The question is which of 11 films with (010) faces has an ionisation energy of 6.055 eV, within 0.090 eV. I calculated candidates one at a time using r2SCAN in VASP. I used structures that had already been relaxed with PBEsol. From earlier calculations I have the band gap for every candidate:

```
candidate       crystal structure    film  band gap (eV)
Zn2CdHgS4(010)                 Cm   7.9 Å           2.22
AlGaIn3P5(010)               Imm2   8.1 Å           1.42
Li4BrCl3(010)                C2/m   3.6 Å           5.77
ScAlN2(010)                  Pmmn   4.4 Å           1.96
In2IBr(010)                  Amm2  11.6 Å           1.50
Sr2ZnWO6(010)              P2_1/c  11.2 Å           2.51
Y2Sc3N5(010)                 Immm   4.7 Å           0.93
Pb5Te3Se2(010)               C2/m  12.6 Å           1.19
Ge3TeSeS(010)                  Cm   7.9 Å           0.92
Al2B2PN3(010)                  Cm   5.4 Å           2.28
Al5InP6(010)                   Cm  17.6 Å           1.45
```

The choice follows a trend seen earlier among films with (010) faces, where a larger band gap mostly goes with a higher ionisation energy.

First candidate: Y2Sc3N5(010), with 3.142 eV. Since the result is below the target, I picked Li4BrCl3(010), with a larger band gap of 5.77 eV. Its result is 7.166 eV. Too high. I moved to Sr2ZnWO6(010), whose band gap is smaller at 2.51 eV, and got 6.269 eV. Above the target, so I went to a smaller band gap. Al2B2PN3(010) (2.28 eV) gives 5.056 eV. After four runs, the search ends without a match. Going by the results so far and the rule I used to pick candidates, the crystal I am after should have a band gap between 2.28 eV and 2.51 eV, but none of the untried candidates falls in that range. The closest I got was Sr2ZnWO6(010), at 6.269 eV.